Finding a target longitudinal speed of sound among crystals of space group R-3m

This memo tracks a search through 8 crystals of space group R-3m for a longitudinal speed of sound of 8.3 km/s, within 0.1 km/s. Each candidate is run separately with PET-OMat-S in UPET. Each candidate's mean atomic mass is known beforehand and is listed here.

```
candidate	mean atomic mass (u)
Ca3LiMgB3N6	19
Nb2SiC	56
NaHgBr2	96
CrW4	157
Cu4Pt	90
K2PbP3	63
PdPtSi4	69
AgPt	151
```

The choice is guided by earlier results for crystals of space group R-3m, where a higher mean atomic mass usually came with a lower longitudinal speed of sound.

Our first run is on NaHgBr2, which gives 2.4 km/s.

Since the value is too low, we try Nb2SiC, which has a lower mean atomic mass of 56 u. Result: 5.9 km/s.

A straight line through the last two results puts the target at a mean atomic mass of about 29 u. Of the crystals left, Ca3LiMgB3N6 comes nearest, at 19 u, and it gives 8.3 km/s.

That matches the target of 8.3 km/s, and the search ends with this crystal.